Search for a target basal-plane Drude plasma energy among crystals of space group I4/mmm

Which of 10 crystals of space group I4/mmm has a basal-plane Drude plasma energy of 10.541 eV, within 0.100 eV? To answer this, the basal-plane Drude plasma energy is computed with PBEsol, using the unnamed plane-wave code, for one candidate at a time.

The following table summarizes the Fermi velocity of the candidates, as obtained in earlier calculations.

| candidate | mean Fermi velocity (×10⁵ m/s) |
|---|---|
| Nb2Mo | 5.63 |
| AlCuPt2 | 9.47 |
| Au2Pd | 9.19 |
| AgAu2 | 11.87 |
| Ti2Mo | 2.63 |
| Hf2Mo | 3.25 |
| InAu2 | 11.24 |
| V2Mo | 4.15 |
| AlCuPd2 | 9.97 |
| In | 16.08 |

In earlier results for crystals of space group I4/mmm, those with a higher Fermi velocity mostly had a higher basal-plane Drude plasma energy. The search relies on this trend when choosing candidates. For the first candidate, InAu2, the calculated basal-plane Drude plasma energy is 8.333 eV. Because the last result is too low, the search moves to a crystal with a higher Fermi velocity, namely In (16.08 ×10⁵ m/s). The result is 10.527 eV. This crystal meets the target of 10.541 eV within the tolerance, and the search ends after two runs.